At what share of Se replaced by S does VCu3Se4 (P-43m) reach a band gap of 1.039 eV, within 0.010 eV? Calculations with r2SCAN in VASP 6.6.1 can answer that, as follows. Of all the settings one might want, only 0, 25, 50, 75 and 100 % can actually be computed.

The first run, at 100 %, gives 1.201 eV. The first run used a setting at one end of the range, and its value came out too high. That leaves only the settings on one side, so the next run uses 50 %. It gives 1.041 eV. That counts as a match for the target, and the search is finished after two runs.